Task: find the biaxial strain in the (0001) plane that gave GeSb4Te7 (P-3m1) an in-plane stress of 0.67 GPa, to within 0.20 GPa. The calculations were done with rVV10 in the unnamed plane-wave code. The available settings were -2.4, -1.2, +1.2 and +2.4 %, and no calculations were made between or beyond them.

We began at −2.4 % and obtained −1.76 GPa. At this stage the value was too low. It is known that more stretching needs more tensile stress. The search therefore continued with +1.2 %, and the result was 0.77 GPa. The value was within the tolerance of the target, which ended the search.